Among 8 sheets that contain hydrogen, we look for an electron affinity of 2.074 eV within 0.060 eV, computing each candidate with r2SCAN+D3(BJ) in GPAW. For each candidate, the band gap is known from earlier calculations. The table lists these values.

| candidate | form | band gap (eV) |
|---|---|---|
| ScHO2 | 2 layers | 4.96 |
| CaH2O2 | 3 layers | 4.52 |
| SnH4N2F2 | 2 layers | 4.09 |
| CdH2O2 | 4 layers | 2.41 |
| SiH | 2 layers | 2.37 |
| ZnCdH4O4 | single layer | 2.87 |
| AlHO2 | 5 layers | 5.28 |
| MgCdH4O4 | single layer | 3.24 |

Among sheets that contain hydrogen, a larger band gap has mostly gone together with a smaller electron affinity in earlier results, and the search makes use of this.

For ScHO2, the first candidate, we obtain an electron affinity of 0.665 eV.

Too low. Next comes MgCdH4O4, with a smaller band gap of 3.24 eV. We obtain 1.191 eV.

This is too low, so we take a crystal with a smaller band gap next: CdH2O2, whose band gap is 2.41 eV. It gives 2.092 eV.

With its value inside the tolerance around the target of 2.074 eV, this crystal completes the search after three runs.